The question is which biaxial strain in the (001) plane brings the minimum direct gap of LiGa2AgS4 (I-42m) to 2.499 eV, within 0.010 eV. Each run uses HSE06@PBE in GPAW. Before these calculations, each structure was relaxed with PBEsol. The search is limited to runs at -1.2, 0, +1.2 and +2.4 %.

The first run, at 0 %, gives 2.597 eV. This is above the target. To find the direction, a second run follows at +1.2 %, giving 2.502 eV. This is within tolerance of the target, 2.499 eV, and the search ends after two runs.